# A hunt through sheets that contain cadmium for a given in-plane Young's modulus

There are 8 sheets that contain cadmium to choose from. We want one with an in-plane Young's modulus of 39 N/m, give or take 1 N/m. Each candidate is calculated in turn with PET-OMAD-S in UPET 0.3.1.

The mean nearest-neighbour distance of every candidate is already known from earlier calculations. Here they are.

| candidate | mean nearest-neighbour distance (Å) |
|---|---|
| Cd2PbBr6 | 2.8070 |
| CdSnTeSe | 2.6946 |
| CdI2 | 2.9735 |
| CdF2 | 2.2498 |
| CdBr2 | 2.7717 |
| CdCl2 | 2.6297 |
| CdPb2Br6 | 2.8357 |
| Cd2SeS | 2.6680 |

The choice follows a trend seen in earlier results for sheets that contain cadmium. In these crystals, the in-plane Young's modulus mostly falls as the mean nearest-neighbour distance rises. A larger mean nearest-neighbour distance usually means a lower in-plane Young's modulus. For CdI2, the first candidate, the in-plane Young's modulus is 21 N/m. Too low. CdBr2 has a smaller mean nearest-neighbour distance, namely 2.7717 Å, so it comes next. It gives 24 N/m. The result is below the target. We turn to a crystal with a smaller mean nearest-neighbour distance: CdCl2, at 2.6297 Å. Its result is 27 N/m. To bring the value up, we need a smaller mean nearest-neighbour distance. CdF2 has 2.2498 Å and gives 39 N/m. So the search has found its crystal. It took four runs.